We look for the biaxial strain in the (110) plane that brings the volume per atom of Ta (bcc) to 18.72 Å³ within 0.04 Å³, using TPSS in VASP. The set of possible settings consists of 0, +1.5, +3 and +4.5 % and nothing in between.

We begin with 0 %. The result is 17.96 Å³. The current result is too low. We use the fact that stretching a crystal usually gives it more volume and choose +1.5 % as the next setting. This run gives 18.23 Å³.

The linear estimate from the last two runs points to about +4.2 %. We run at +4.5 %, the closest available setting, and obtain 18.70 Å³. That is close enough to the target 18.72 Å³, and the search ends. It takes three runs in total.